The biaxial strain in the (001) plane required for a target minimum direct gap in Si3Ge3N8 (Pm)

To locate the biaxial strain in the (001) plane that brings the minimum direct gap of Si3Ge3N8 (Pm) to 5.27 eV (tolerance 0.02 eV), we carried out a series of PBE0@PBE calculations with GPAW 26.7.0. Structural relaxation had been carried out beforehand using PBE. Calculations are available only at the following settings: -2.4, -1.2, 0, +1.2 and +2.4 %.

At −2.4 %, the calculation gives 5.53 eV.

The first run used the extreme setting and returned a value that was too high. This left settings on a single side of it, of which 0 % was tried next. The result was 5.40 eV.

From a linear estimate based on the last two runs, the target should be reached near +2.4 %. The run at +2.4 %, the nearest available setting, gives 5.12 eV.

A straight line through the last two runs reaches the target at about +1.1 %. The nearest available setting, +1.2 %, gives 5.27 eV.

This lies within the tolerance of the target value, and the search therefore stops here.